This entry determines, by calculations with PET-OMAD-S+D3(BJ) in UPET 0.3.1, the biaxial strain in the (0001) plane that brings the density of AlInO3 (R3m) to 5.927 g/cm³ within 0.005 g/cm³. Calculations are available at the following settings only: -1.5, -1, -0.5 and 0 %.

At -0.5 %, the starting point, the result is 5.888 g/cm³.

The value so far is too low. Since stretching a crystal usually lowers its density, the next setting is -1 %, which gives 5.924 g/cm³. The result meets the target within the tolerance, and the search stops here, after two runs.